Finding the pressure that gives BiSbTe3 (P2/m) its target minimum direct gap

At which pressure does the minimum direct gap of BiSbTe3 (P2/m) hit 0.382 eV, within 0.007 eV? We find out by running r2SCAN+D3(BJ) calculations in the unnamed code. Keep in mind that the calculations can only be done at 0, 0.5, 1 and 1.5 GPa.

First up is 0 GPa, giving 0.486 eV.
Too high at the very first setting, which was already at the edge of the range. So the search can only continue on one side, and 0.5 GPa is the next stop. It returns 0.427 eV.
A straight line through the last two runs reaches the target at about 0.88 GPa. The nearest available setting is 1 GPa, which gives 0.380 eV.
That result is within the tolerance, which wraps up the search after three runs.

The table below lists every run from this memo in the order it was carried out.

| pressure (GPa) | minimum direct gap (eV) |
|---|---|
| 0 | 0.486 |
| 0.5 | 0.427 |
| 1 | 0.380 |